**Following the minimum direct gap of In5As3P2 (Imm2) as the biaxial strain in the (010) plane changes, up to the target value**

Here the task is to find which biaxial strain in the (010) plane gives In5As3P2 (Imm2) a minimum direct gap of 0.39 eV, within 0.01 eV, and r2SCAN+rVV10 calculations in VASP do the work. The geometries used here come from an earlier relaxation with r2SCAN. We're limited here, because the only settings available for a run are -0.75, 0, +0.75 and +1.5 %.

Our opening run at 0 % yields 0.37 eV. We're too low, and we need a second point to see the trend, so we run at +0.75 %. The result is 0.33 eV.

The last step moved us away from the target, so the next run is at -0.75 %, on the other side. It gives 0.39 eV. That is within the tolerance of the target, so the search stops here.